I wanted to find the biaxial strain in the (001) plane at which TiO2 (I4_1/amd) has a band gap of 3.45 eV (tolerance 0.02 eV), so I ran VASP with G0W0@PBE at several settings. The crystal structures I started from were relaxed with PBEsol. I can't choose the setting freely. The runs can be done at -1, 0, +1 and +2 % and at no other values.

The first calculation was at 0 %. It came out at 3.58 eV. Since the value was too high and one run says nothing about the direction, I checked -1 % too and found 3.73 eV.

Following a straight line through the last two results, I expected the target near +0.9 %. So I tried +1 %, the nearest setting, and got 3.46 eV. With 3.46 eV at +1 %, the target of 3.45 eV is met. Altogether that was three runs.